Which of the crystals of three elements has the wanted formation energy

This entry searches 9 crystals of three elements for one whose formation energy is −0.39 eV/atom to within 0.04 eV/atom. Candidates are calculated one after another with PBEsol, using Quantum ESPRESSO.

What is known beforehand is the mean atomic mass of each candidate, as given below.

| candidate | structure | mean atomic mass (u) |
|---|---|---|
| Al2CoCu | Pmn2_1 | 44 |
| AlIn3Sb4 | R3m | 107 |
| VAlS3 | R32 | 35 |
| Hf3Sn3N8 | Imm2 | 72 |
| Ti3SbO2 | P-3m1 | 50 |
| TaNbSe5 | Cm | 96 |
| SrCa6Sn | P4/mmm | 56 |
| GaCuO2 | R3m | 41 |
| CoCu2Ag | R3m | 73 |

Earlier results for crystals of three elements point to a tendency for the formation energy to be higher when the mean atomic mass is higher, and the search makes use of this. The first candidate is AlIn3Sb4, with a calculated formation energy of −0.07 eV/atom. As the result is too high, the search moves to a lower mean atomic mass and takes TaNbSe5 (96 u), which comes out at −0.37 eV/atom. With this the result falls inside the tolerance, which identifies the crystal that was looked for.